# Finding the share of Si replaced by In for a target lattice parameter a in Si5Ge7 (Cm)

The goal is the share of Si replaced by In at which Si5Ge7 (Cm) has a lattice parameter a of 14.91 Å, to within 0.01 Å. Runs use SevenNet-0 in SevenNet 0.13.0. Only the settings 0, 6.67, 10 and 20 % are available for runs.

At 20 %, the calculation gives 15.14 Å.
10 % is tried next and gives 15.03 Å. It was the only direction left, because the first run used an extreme setting and its value was too high.
Not far enough yet. Going further, to 0 %, gives 14.91 Å.
The result lies within the tolerance, and the search ends after three runs.